The search covers 8 crystals that contain lutetium, with the goal of a longitudinal speed of sound of 5.9 km/s within 0.1 km/s. One candidate at a time is calculated with MACE-MPA-0+D3(BJ), run in MACE 0.3.16. Earlier calculations provide the mean nearest-neighbour distance for every candidate. These values are collected in the following table.

```json
[
  {"candidate": "LuYO3", "structure": "R3c", "mean nearest-neighbour distance (Å)": 2.19},
  {"candidate": "Lu2SO2", "structure": "Ima2", "mean nearest-neighbour distance (Å)": 2.29},
  {"candidate": "LuAlGa2O6", "structure": "Cm", "mean nearest-neighbour distance (Å)": 1.87},
  {"candidate": "LuAl2InO6", "structure": "Cm", "mean nearest-neighbour distance (Å)": 1.85},
  {"candidate": "Lu2TaNbO8", "structure": "P2", "mean nearest-neighbour distance (Å)": 1.97},
  {"candidate": "LuYTa2O8", "structure": "P2", "mean nearest-neighbour distance (Å)": 1.98},
  {"candidate": "Lu3NbO7", "structure": "Pnma", "mean nearest-neighbour distance (Å)": 2.08},
  {"candidate": "Lu2GaInO6", "structure": "R3", "mean nearest-neighbour distance (Å)": 2.07}
]
```

Earlier results for crystals that contain lutetium show that those with a larger mean nearest-neighbour distance mostly have a lower longitudinal speed of sound. This trend guides the choice of the next candidate.

The search starts with Lu2GaInO6. Its calculated longitudinal speed of sound is 5.5 km/s. Since the last result is too low, Lu2TaNbO8 is chosen next for its smaller mean nearest-neighbour distance of 1.97 Å. The calculation gives 5.2 km/s. The result for Lu2TaNbO8 moved away from the target, contrary to the rule of thumb, so the mean nearest-neighbour distance is evidently not all that counts. The search continues. To raise the value toward the target, we move to a smaller mean nearest-neighbour distance with LuAl2InO6, whose mean nearest-neighbour distance is 1.85 Å. Its result is 6.3 km/s. A straight line through the last two results puts the target at a mean nearest-neighbour distance of about 1.89 Å. Of the candidates left, LuAlGa2O6 (1.87 Å) comes nearest, and it gave 5.9 km/s. That value is close enough to the target of 5.9 km/s, so this crystal is the one sought.